**Candidates from crystals of four elements with a prescribed band gap**

Which of 15 crystals of four elements has a band gap of 3.63 eV within 0.10 eV? To answer this, candidates were calculated one after another using r2SCANh as implemented in the unnamed plane-wave code. Structural relaxation had been carried out with r2SCAN before the present calculations.

The table below lists the candidates together with their mean atomic mass, which is known in advance.

```
candidate    structure  mean atomic mass (u)
Ge8Te4SeS3        R-3m                 79.16
Sc3AlGaN5         Cmcm                 30.16
Ba2HfTiO6       P4/mmm                 59.70
LiTaCu2S4        P-42m                 55.40
Bi4AsIO4          C2/m                110.17
Zr2SiGeO8        I-4m2                 34.26
Ti2Pt2SiGe         R3m                 97.77
Pb8Te4SeS3        R-3m                146.45
KAgSb2S4            C2                 64.84
PtPb3Te2Se2         Pm                153.73
Zr2SiGeO8         Cmmm                 34.26
Al5GaAs3P3        P3m1                 43.53
Sc3Ga2InN6        P3m1                 39.43
Y2HfGeO7            Cm                 49.18
ZnCdSeS           Pmm2                 72.21
```

The choice of the next candidate draws on earlier results for crystals of four elements, in which a higher mean atomic mass was mostly accompanied by a smaller band gap.

The first candidate is Bi4AsIO4, for which the band gap comes out at 0.94 eV. This is too low, so a crystal with a lower mean atomic mass was chosen next: Zr2SiGeO8 (I-4m2), with a mean atomic mass of 34.26 u. It gives 6.18 eV. A linear estimate from the two most recent results places the target near a mean atomic mass of 71.20 u. The nearest remaining candidate is ZnCdSeS, with 72.21 u, which yields 2.05 eV. From the last two results, a linear estimate gives a mean atomic mass of approximately 57.69 u. Among the candidates not yet calculated, Ba2HfTiO6 (59.70 u) is nearest, and its value is 3.59 eV. This crystal is therefore the one sought, and the search ends here.